The target is a volume per atom of 10.48 Å³ for Zr2Ti5C3N4 (R3m), within 0.03 Å³. We calculate with PET-OMat-S in UPET 0.3.1 to locate the biaxial strain in the (0001) plane that gives it. Runs are available at -1.2, 0, +1.2 and +2.4 % and at no other setting.

At 0 %, the first calculation yields 10.65 Å³. The value so far is too high. Since stretching a crystal usually gives it more volume, the search moves to -1.2 %, which gives 10.48 Å³. With this the search reaches 10.48 Å³ within the tolerance and stops.